Which share of V replaced by Nb gives VB (rock salt) the wanted mean nearest-neighbour distance

Which share of V replaced by Nb puts the mean nearest-neighbour distance of VB (rock salt) at 2.108 Å, allowing 0.002 Å either way? Runs with LDA in the unnamed code provide the answer. The calculations could be run only at 0, 33.3, 66.7 and 100 %.

We start at 100 %. The result is 2.275 Å.

The first result, from an end of the range, was too high. All remaining settings lie on one side of it. The next choice is 33.3 %. That run returns 2.109 Å.

That is within the tolerance, so the search ends here.